The aim is to find, among 10 crystals of space group R-3m, one with a band gap of 0.29 eV, within 0.03 eV. Candidates are calculated one after the other with PBEsol in ABINIT.

The mean atomic mass of every candidate is already known and is listed below.

| candidate | mean atomic mass (u) |
|---|---|
| NbBiO2 | 83.5 |
| ZnGeN2 | 41.5 |
| Cu3AgO2 | 55.1 |
| GaInO2 | 54.1 |
| TiSn3S8 | 55.0 |
| GaIn3N4 | 58.8 |
| Zr3HfO8 | 48.3 |
| HfTaC2 | 95.9 |
| ZrTiN2 | 41.8 |
| AuPd | 151.7 |

The search is guided by earlier results for crystals of space group R-3m, in which a higher mean atomic mass mostly came with a smaller band gap. The calculation for TiSn3S8 comes first and yields 0.44 eV. The value is too high. The candidate GaIn3N4 has a higher mean atomic mass, 58.8 u, and its result is 0.31 eV. With this result inside the tolerance, the crystal is identified and the search is complete after two runs.